# Matching a set elastic constant C11 within crystals that contain bismuth

This section looks for a crystal among 9 crystals that contain bismuth whose elastic constant C11 is 187 GPa, within 1 GPa. Candidates are calculated one after another with r2SCAN+rVV10 in the unnamed code.

For each candidate, the volume per atom is already known from earlier calculations:

| candidate | volume per atom (Å³) |
|---|---|
| InGe2BiS5 (P3m1) | 22.6 |
| Bi5AsTe3Se3 (P3m1) | 31.0 |
| Bi2Te2Se (R-3m) | 33.0 |
| SrBi2O6 (P-31m) | 15.8 |
| Ca4Bi2O (I4/mmm) | 26.1 |
| Bi5Sb3 (R3m) | 33.9 |
| Bi5SbTe3Se3 (P3m1) | 32.0 |
| LaBiTe2O (P4/nmm) | 29.0 |
| LaBiI2O2 (P4mm) | 25.4 |

Guided by earlier results for crystals that contain bismuth, the search assumes that a larger volume per atom mostly means a lower elastic constant C11. The search begins with Bi5Sb3, which gives 86 GPa. With the result too low, SrBi2O6 follows, having a smaller volume per atom of 15.8 Å³. It gives 187 GPa. This is the crystal that was looked for, so the search ends here.